## Finding the biaxial strain in the (100) plane for a target minimum direct gap in HfO2 (Pnma)

This run series determines the biaxial strain in the (100) plane at which the minimum direct gap of HfO2 (Pnma) reaches 3.720 eV, within 0.010 eV. Each run is an r2SCAN+rVV10 calculation in VASP. The calculations start from structures that had already been relaxed with r2SCAN. Runs are possible only at the following settings: -2.25, -1.5, -0.75 and 0 %.

The first run is at -0.75 %. It gives 3.822 eV. The target is lower than this result. A second point is needed to find the direction. At 0 %, the value is 3.924 eV.

A straight line through the last two runs reaches the target at about -1.50 %. The nearest available setting is -1.5 %. The run at -1.5 % gives 3.724 eV. With 3.724 eV, the run at -1.5 % satisfies the target. No further runs are needed. The search used three runs.